# Adjusting the strain along [100] under uniaxial stress to reach a target volume per atom in Zr2HfSiO8 (C2/m)

I looked for the strain along [100] under uniaxial stress at which Zr2HfSiO8 (C2/m) has a volume per atom of 11.310 Å³, allowing 0.006 Å³ either way, using PET-OMat-S+D3(BJ) in UPET 0.3.1. The calculations can only be carried out at -3, -2, -1 and 0 %, so the answer is limited to these settings.

I began at 0 %, which gave 11.427 Å³. It is known that stretching a crystal usually gives it more volume. As the value was too high, the next run used -2 %, and the result was 11.347 Å³. On a straight line through the two latest runs, the target falls at about -2.9 %. The run at -3 %, the closest available, gave 11.307 Å³. With this result the target is met within the tolerance, after three runs.